To find which of 10 crystals of space group P4/mmm that contain platinum reaches a maximum zone-centre phonon frequency without LO shift of 284 cm⁻¹ within 3 cm⁻¹, the maximum zone-centre phonon frequency without LO shift is calculated for one candidate after another with EAM in LAMMPS. The table lists the mean nearest-neighbour distance of every candidate, taken from earlier calculations.

| candidate | mean nearest-neighbour distance (Å) |
|---|---|
| FeNi6Pt | 2.489 |
| Co5Ni2Pt3 | 2.542 |
| NiPt | 2.591 |
| Fe3Pd2Pt | 2.628 |
| FeNiPt2 | 2.602 |
| Fe6CoPt | 2.455 |
| Fe3Pd4Pt | 2.661 |
| Zr2CuPt | 2.825 |
| Co7Pd6Pt | 2.632 |
| Fe2PdPt | 2.620 |

Among crystals of space group P4/mmm that contain platinum, a larger mean nearest-neighbour distance mostly goes with a lower maximum zone-centre phonon frequency without LO shift, according to earlier results. The search uses this. The first candidate is FeNiPt2, with a calculated maximum zone-centre phonon frequency without LO shift of 240 cm⁻¹. This is too low, so the next candidate has a smaller mean nearest-neighbour distance: FeNi6Pt, with 2.489 Å. It gives 308 cm⁻¹. The straight line through the last two results reaches the target at a mean nearest-neighbour distance of about 2.529 Å, and Co5Ni2Pt3 (2.542 Å) is closest among those left. It gives 299 cm⁻¹. This is too high, so the next candidate has a larger mean nearest-neighbour distance: NiPt, with 2.591 Å. It gives 245 cm⁻¹. The search stops here with no match. For the mean nearest-neighbour distance, the results so far and the search rule give a range of 2.542 Å to 2.591 Å, which contains no untried candidate. In total, four runs were made, and the closest was Co5Ni2Pt3 with 299 cm⁻¹.